Task: among 12 crystals of space group P4/mmm, find one with an elastic constant C33 of 356 GPa ± 20 GPa. Each candidate is calculated separately with PBEsol in the unnamed plane-wave code. For every candidate, the volume per atom is already available from previous calculations and is listed below.

| candidate | volume per atom (Å³) |
|---|---|
| Nb2CoRu | 14.8 |
| NbVC2 | 10.0 |
| NiAgRu2 | 13.4 |
| Mn6AlNiC2 | 10.5 |
| Ti2CuMo | 14.7 |
| In2Pd | 20.8 |
| AlCo2W | 11.9 |
| TiVC2 | 9.3 |
| Ti2NbRu3 | 14.6 |
| CoCuSn4 | 20.2 |
| Nb4WMo5 | 16.2 |
| Ba2VInO6 | 13.4 |

Earlier results for crystals of space group P4/mmm show that those with a larger volume per atom mostly have a lower elastic constant C33. This guides the choice of candidates. First run: Nb2CoRu, giving 277 GPa. The result is below the target. We move to a smaller volume per atom and take Ba2VInO6 (13.4 Å³), which gives 234 GPa. With Ba2VInO6 the result moved the wrong way, which shows that the volume per atom does not account for everything. Since that is too low, Mn6AlNiC2, with a smaller volume per atom of 10.5 Å³, is next. Result: 421 GPa. Linear estimate: volume per atom ≈ 11.5 Å³. Closest remaining candidate: AlCo2W, at 11.9 Å³. Result: 366 GPa. It meets the target 356 GPa, and the search ends with this crystal.